At which pressure does the lattice parameter a of HgPbTeSe (R3m) reach 4.336 Å, within 0.004 Å? Calculations with r2SCAN in the unnamed plane-wave code answer this. Runs are possible only at 0, 0.5, 1 and 1.5 GPa.

A first calculation at 0 GPa returns 4.423 Å. Next is 0.5 GPa, chosen because pressure usually shortens the lattice parameters and the value so far is too high. It gives 4.370 Å.

By a linear estimate, the target lies at about 0.82 GPa. Running at the nearest setting, 1 GPa, yields 4.348 Å. Drawing a straight line through the last two points puts the target near 1.27 GPa, so 1.5 GPa comes next and gives 4.333 Å. This falls within the tolerance, so the search for 4.336 Å ends with four runs.